We screen 10 crystals of space group Pbam for a band gap of 1.5 eV, within 0.1 eV, calculating one candidate after another with PBE in VASP. Each candidate's formation energy, as obtained in earlier calculations, is given in the table.

| candidate | formation energy (eV/atom) |
|---|---|
| La2SnS5 | -1.531 |
| Mg3Pd5 | -0.637 |
| LuRuB4 | -0.627 |
| Ga3Pd5 | -0.621 |
| Nb2O5 | -2.672 |
| TiCd2O4 | -1.864 |
| Sr2ZrO4 | -3.125 |
| V2O5 | -2.273 |
| Ta2S5 | -0.665 |
| Ta2O5 | -2.798 |

For crystals of space group Pbam, earlier results show that a higher formation energy mostly goes with a smaller band gap, and the choice of candidates follows this.

1. The search begins with Ta2O5, at 2.9 eV.
2. Since the value exceeds the target, TiCd2O4 follows, with a higher formation energy (-1.864 eV/atom) and a result of 1.4 eV.

With the target of 1.5 eV met within tolerance, this crystal ends the search. In total, two runs were made.